# Selecting a crystal from the crystals of space group R32 by its quasiparticle mass enhancement

Calculations with w2dynamics at the PBEsol+DMFT level were carried out candidate by candidate to find which of 11 crystals of space group R32 has a quasiparticle mass enhancement of 1.081 within 0.005. All calculations were carried out on structures that had been relaxed beforehand using r2SCAN. The calculations assume a paramagnet at 600 K.

The following table collects the maximum lasting d-shell moments of the candidates, which are known from earlier calculations.

```
candidate,max. lasting moment of a d shell (μB)
InPd5,0.04
Al2Ru3Mo3,0.12
Mo3PC2,0.08
Ba6Ni5S15,0.27
TiAl5,0.36
Pd3Se2,0.03
Al5Mo,0.07
VMo2N3,0.18
TaMo2N3,0.15
Nb3Al2Mo3,0.12
VW2N3,0.24
```

Among crystals of space group R32, a larger maximum lasting d-shell moment has mostly gone with a larger quasiparticle mass enhancement in earlier results, and the choice of candidates is guided by this.

The first candidate is Al2Ru3Mo3, with a calculated quasiparticle mass enhancement of 1.147. As the result is too high, Pd3Se2 was taken next because of its smaller maximum lasting d-shell moment, 0.03 μB, and it gives 1.084. Since this lies within the tolerance, this crystal is the one that was looked for, and two runs were needed in all.